**Which strain along [010] under uniaxial stress gives the wanted volume per atom for Li3VO4 (Pmn2_1)**

This search looks for the strain along [010] under uniaxial stress that gives Li3VO4 (Pmn2_1) a volume per atom of 10.920 Å³. The tolerance is 0.007 Å³. Each run uses PBE in VASP. Only -1.6, -0.8, 0, +0.8 and +1.6 % can be used. Other settings are not available for runs.

The opening run uses 0 %. It yields 10.863 Å³.

So far the result is too low. Since stretching a crystal usually gives it more volume, the search moves to +0.8 %. That run gives 10.899 Å³.

The last two runs define a straight line. It meets the target near +1.27 %. The run is made at +1.6 %, the nearest setting, and gives 10.935 Å³.

The target, 10.920 Å³, sits between two neighbouring settings. These are +0.8 % and +1.6 %. Each result is outside the tolerance. +1.6 % gives the nearer value, 10.935 Å³. Interpolating between them gives roughly +1.27 %.

This table repeats each run described above. The rows keep the original order.

| strain (%) | volume per atom (Å³) |
|---|---|
| 0 | 10.863 |
| 0.8 | 10.899 |
| 1.6 | 10.935 |